We search for the pressure that brings the lattice parameter a of SrRuO3 (Cmcm) to 3.2092 Å. The tolerance is 0.0040 Å. All runs use PBEsol in VASP. We can run at 0, 5, 10 and 20 GPa. No other settings are possible.

First run: at 5 GPa, the value is 3.1882 Å. So far the result is too low. Since pressure usually shortens the lattice parameters, the next run uses 0 GPa. The result is 3.2116 Å. This is within the tolerance of the target, 3.2092 Å. The search ends here, after two runs. By interpolation, the value would be exactly 3.2092 Å at about 0.51 GPa.